A volume per atom of 20.496 Å³, within 0.050 Å³, is targeted for TaWSe2S2 (P3m1) by varying the biaxial strain in the (0001) plane. All runs were made in the unnamed plane-wave code with rVV10. It should be kept in mind that calculations are possible at -1.5, -0.75, 0, +0.75 and +1.5 % and at no other settings.

The first run, at 0 %, gives 20.721 Å³.

The value so far is too high. Since stretching a crystal usually gives it more volume, the next run uses -0.75 %, which gives 20.477 Å³. That lies within the tolerance, and no further runs were needed.